## Finding a wanted band gap within films that contain aluminium

Which of 10 films that contain aluminium has a band gap of 3.7 eV, within 0.1 eV? To answer this, r2SCAN calculations in the unnamed code were run for one candidate at a time. The mean nearest-neighbour distance of each candidate was known from earlier calculations and is listed below.

```
candidate         crystal structure                     film  mean nearest-neighbour distance (Å)
NbAl5(10-10)                 P6_322                    8.7 Å                                 2.71
Al3CoRu2(100)                  Cmmm                    8.3 Å                                 2.52
ScAlN2(010)                  Pna2_1                   10.3 Å                                 1.90
Al2SiGeO7(010)                   Cm                   11.8 Å                                 1.71
Al2InNi3Cu3(110)                  –  12 Å, In at the surface                                 2.43
AlCuAg(100)                    Imm2                    4.5 Å                                 2.57
AlGa3As2P2(010)                  Cm                    7.9 Å                                 2.36
AlCu(11-20)                    R-3m                    6.9 Å                                 2.53
AlBPN(11-20)                   P3m1                    9.5 Å                                 1.72
Al2Ga3Sb4As(100)               Imm2                    8.6 Å                                 2.59
```

Earlier results for films that contain aluminium showed that those with a larger mean nearest-neighbour distance mostly had a smaller band gap. This trend guided the choice of candidates.

For AlBPN(11-20), the first candidate, the result was 1.9 eV.

The result lay below the target. The next candidate, Al2SiGeO7(010), had a smaller mean nearest-neighbour distance (1.71 Å) and gave 3.7 eV.

This was the crystal sought, and the search for 3.7 eV ended after two runs.